### Screening crystals that contain gallium for a target maximum zone-centre phonon frequency without LO shift

Which of 17 crystals that contain gallium has a maximum zone-centre phonon frequency without LO shift of 697 cm⁻¹, within 20 cm⁻¹? We calculate the maximum zone-centre phonon frequency without LO shift for one candidate at a time with PET-MAD-S 1.6 in UPET. Earlier calculations provide the mean nearest-neighbour distance for all candidates, as listed here.

| candidate | mean nearest-neighbour distance (Å) |
|---|---|
| Ga2InSb3 (P3m1) | 2.683 |
| Lu4AlGaIn4N10 (Pm) | 2.266 |
| GaSbAsP (Pmm2) | 2.498 |
| Al2GaP3 (Imm2) | 2.367 |
| AlGa2SbAs2 (Imm2) | 2.504 |
| GaBiN2 (R-3m) | 2.270 |
| GaGeBiS4 (I-4m2) | 2.569 |
| Al2GaSbN2 (Cm) | 2.047 |
| AlGa2InSb4 (P3m1) | 2.684 |
| NaZnGa8 (C2/m) | 2.592 |
| Al8GaInP10 (Cm) | 2.374 |
| AlGa3Sb2N2 (Cm) | 2.123 |
| Al2GaInSb4 (Cm) | 2.681 |
| Sc3AlGa3N7 (Cm) | 2.082 |
| AlGaAsP3 (Imm2) | 2.391 |
| Ga7Sb6As (R3m) | 2.610 |
| AlGa4InSb6 (P3m1) | 2.674 |

The search relies on a rule for crystals that contain gallium. From earlier results, those with a larger mean nearest-neighbour distance mostly show a lower maximum zone-centre phonon frequency without LO shift. The first candidate is AlGa4InSb6. Its maximum zone-centre phonon frequency without LO shift comes out as 320 cm⁻¹. This falls short. The next candidate, AlGa3Sb2N2, has a smaller mean nearest-neighbour distance of 2.123 Å. Its result is 648 cm⁻¹. Below the target, so we move to a smaller mean nearest-neighbour distance. Al2GaSbN2 has 2.047 Å and gives 695 cm⁻¹. This crystal meets the target of 697 cm⁻¹. The search ends here.